# Finding a crystal with a given effective hole mass among crystals of space group R3m that contain sulfur

The search covers 8 crystals of space group R3m that contain sulfur, with the goal of an effective hole mass of 0.51 mₑ within 0.02 mₑ. One candidate at a time is calculated with PBEsol, run in Quantum ESPRESSO 7.5.

Previous calculations supply the band gap of all candidates, as shown in the table below.

| candidate | band gap (eV) |
|---|---|
| Be4CdS5 | 1.8 |
| BaMgSO | 2.5 |
| YInS2 | 0.6 |
| Mg2Cd2HgS5 | 0.8 |
| Cd7Se2S5 | 0.5 |
| CaMgSO | 2.1 |
| SrMgSO | 2.2 |
| MgCd3HgS5 | 0.6 |

Among crystals of space group R3m that contain sulfur, a larger band gap has mostly gone together with a larger effective hole mass in earlier results, and the search uses this as a guide.

The first candidate is MgCd3HgS5, and its effective hole mass comes out as 0.26 mₑ. To raise the value toward the target, we move to a larger band gap with Be4CdS5, whose band gap is 1.8 eV. Its result is 0.72 mₑ. The value is above the target. The next candidate therefore has a smaller band gap: Mg2Cd2HgS5, at 0.8 eV, gives 0.33 mₑ. What the results and the search rule suggest is a crystal with a band gap from 0.8 eV to 1.8 eV. No candidate that has not yet been tried lies in that interval. The search is therefore closed after three runs without a match, and the closest value reached was that of Mg2Cd2HgS5, at 0.33 mₑ.